# Protocol: selecting one of the crystals of space group Pmma by its volume per atom

Using VASP 6.6.1 with PBE, I determine which of 10 crystals of space group Pmma has a volume per atom of 12.40 Å³, to within 0.50 Å³, by calculating one candidate after another.

For every candidate I already have the mean atomic mass:

```json
[
  {"candidate": "MnGaNi3Si", "mean atomic mass (u)": 55},
  {"candidate": "Sc2TaNbO8", "mean atomic mass (u)": 41},
  {"candidate": "ZrTiGe2", "mean atomic mass (u)": 71},
  {"candidate": "SrNiBi4", "mean atomic mass (u)": 164},
  {"candidate": "NbCr2Ru3B3", "mean atomic mass (u)": 59},
  {"candidate": "Ni2PdSn2", "mean atomic mass (u)": 92},
  {"candidate": "LaTiNO2", "mean atomic mass (u)": 47},
  {"candidate": "InHg3O2", "mean atomic mass (u)": 125},
  {"candidate": "LaZrNO2", "mean atomic mass (u)": 55},
  {"candidate": "LaHfNO2", "mean atomic mass (u)": 73}
]
```

Guide for the search: among crystals of space group Pmma, earlier results show that a higher mean atomic mass mostly comes with a larger volume per atom. The first candidate is LaZrNO2, which gives 14.64 Å³. Too high. The next candidate has a lower mean atomic mass: Sc2TaNbO8 (41 u). The result is 12.16 Å³. With this crystal the target is met, and I end the search after two runs.